The maximum zone-centre phonon frequency without LO shift of WMo2 (CdI2 type) as a function of biaxial strain in the (0001) plane

The study seeks the biaxial strain in the (0001) plane at which WMo2 (CdI2 type) has a maximum zone-centre phonon frequency without LO shift of 222 cm⁻¹, within 2 cm⁻¹. We run PBEsol in VASP to find it. Runs are available at 0, +1.2, +2.4 and +3.6 % and at no other setting.

The search begins at +3.6 %, which gives 210 cm⁻¹.

With the first run at an end setting already too low, the search continues in the one direction left open. It tries +2.4 % and obtains 221 cm⁻¹.

The result lies within the tolerance, which ends the search after two runs.